Using PBEsol in VASP 6.6.1, I looked for the strain along [0001] under uniaxial stress that brings the volume per atom of TiSi2C3 (P3m1) to 11.09 Å³, to within 0.01 Å³. I should say that runs are possible at -3, -2, -1 and 0 % and at nothing in between.

At 0 %, the first calculation gave 11.17 Å³. The value so far is too high. Since stretching a crystal usually gives it more volume, the next setting belongs on the side that corrects this, so I tried −1 %, which gives 11.10 Å³. That meets the target within the tolerance, so there was no need to go further. In all, the search used two runs.